## Elastic constant C13 across crystals that contain germanium: locating a target value

The candidates are 15 crystals that contain germanium, and the target is an elastic constant C13 of 102 GPa, within 4 GPa. Calculations with PET-OMAD-S in UPET treat them one at a time. For each candidate, the volume per atom is known from earlier calculations and appears in the following table.

```
candidate,volume per atom (Å³)
Mg3ZnGe2O8 (R-3m),10.159
Sc2CuGeN4 (P-6m2),12.013
Zr3Ge3N8 (R-3m),11.821
HfGeN2 (P-6m2),12.128
MgCu2GeSe4 (I-4),22.253
MgCdGe2O6 (R3),10.542
ZrHfGe2 (P4/mmm),19.534
CdGeSbP (R3m),26.593
MgGeS3 (R-3),18.748
GeO2 (P4_12_12),14.822
Si2Ge2Sn (R3m),23.524
Si6GeC7 (R3m),10.565
Si3Ge3N8 (P3),11.445
Mg2GePBr3 (P4/mmm),22.852
InGeB (P6_3/mmc),18.629
```

Among crystals that contain germanium, a larger volume per atom mostly goes with a lower elastic constant C13, according to earlier results. The search uses this trend to pick the next candidate.

The first candidate is InGeB, with an elastic constant C13 of 15 GPa. The next candidate, Mg3ZnGe2O8, has a smaller volume per atom of 10.159 Å³, chosen because the last result was too low. Its result is 101 GPa. This is the crystal sought, and the search ends.